Matching a target formation energy within a set of crystals of space group P6_3/mmc

The task is to identify which of 8 crystals of space group P6_3/mmc has a formation energy of −0.64 eV/atom, within 0.05 eV/atom. The formation energy is calculated with PBEsol+D3 in SIESTA 5.4.2, one candidate at a time. Values of the volume per atom from earlier calculations are listed below for all candidates.

```
candidate,volume per atom (Å³)
AlAuO2,10.99
NaAgCO3,11.95
InSe,29.05
Na2CO3,11.94
Ag2CO3,13.18
Zn2In2O5,12.92
AlAgO2,10.88
GaAgO2,11.88
```

Since earlier results for crystals of space group P6_3/mmc show a higher formation energy mostly where the volume per atom is larger, the candidates are chosen with this in view.

The first calculation, for Na2CO3, gives −1.86 eV/atom. As the result falls short of the target, the next candidate should have a larger volume per atom. InSe, at 29.05 Å³, is chosen and yields −0.52 eV/atom. Since the result is too high, the search moves to a smaller volume per atom. The candidate Ag2CO3, whose volume per atom is 13.18 Å³, gives −0.66 eV/atom. This result matches the target within the tolerance, so the crystal is the one being looked for. The search required three runs.